The search covers 8 crystals that contain zirconium. The goal is an effective hole mass of 0.6 mₑ, within 0.1 mₑ. One by one, candidates get an LDA calculation in FLEUR MaX-R8.1. Before these calculations, the structures had been relaxed with PBE+D3(BJ).

The minimum direct gap of every candidate is already known from earlier calculations. Here they are.

```
candidate  structure  minimum direct gap (eV)
ZrNCl           R-3m                     2.07
ZrSeS           P3m1                     1.12
ZrS2       CdI2 type                     1.30
Zr2SeS3         P3m1                     0.93
ZrPI            P3m1                     1.60
ZrSnS4         P-3m1                     1.38
ZrHfSn2S8       P3m1                     1.44
Zr2BrN2Cl        R3m                     2.02
```

Earlier results give a useful hint, at least for crystals that contain zirconium. The minimum direct gaps and effective hole masses mostly move together. So a candidate with a larger minimum direct gap likely has a larger effective hole mass.

ZrPI comes first. It gives 0.9 mₑ. Too high. ZrSeS has a smaller minimum direct gap, namely 1.12 eV, so it comes next. It gives 0.3 mₑ. Fitting a straight line to the last two results gives a minimum direct gap of about 1.36 eV. So ZrSnS4 is next, at 1.38 eV. Its result is 0.6 mₑ. The result is within the tolerance of the target value. This crystal is the answer.